The task is to find, among 10 crystals of space group P4/mmm that contain oxygen, a crystal with a maximum atomic spin moment of 3.946 μB to within 0.100 μB. Each candidate is calculated in turn with PBE+U in GPAW. All structures had previously been relaxed with PBEsol, a different method from the one used for the properties.

The density of states near the Fermi level of each candidate is known from earlier calculations and is listed in the following table.

| candidate | DOS within 0.2 eV of the Fermi level (states/eV per atom) |
|---|---|
| Sr2MnCoO6 | 0.47 |
| SrCoCO2 | 0.42 |
| Ba2TaFeO6 | 0.03 |
| Sr2VSbO6 | 0.14 |
| Ba2NbFeO6 | 0.04 |
| BaCaCr2O6 | 0.66 |
| Sr2VFeO6 | 0.12 |
| SrFeNO2 | 0.38 |
| Sr2FeCoO6 | 0.41 |
| Sr2FeNiO6 | 0.39 |

Previous results for crystals of space group P4/mmm that contain oxygen suggest that their maximum atomic spin moment mostly falls as the density of states near the Fermi level rises, being smaller where the density of states near the Fermi level is higher. This relation guided which candidates were tried.

For the first candidate, Ba2TaFeO6, the calculation gives 4.210 μB. The value exceeds the target, so the next candidate has a higher density of states near the Fermi level. This is Sr2VFeO6, with 0.12 states/eV per atom, and it gives 3.995 μB. The search ends with Sr2VFeO6, whose result of 3.995 μB meets the target of 3.946 μB, after two runs.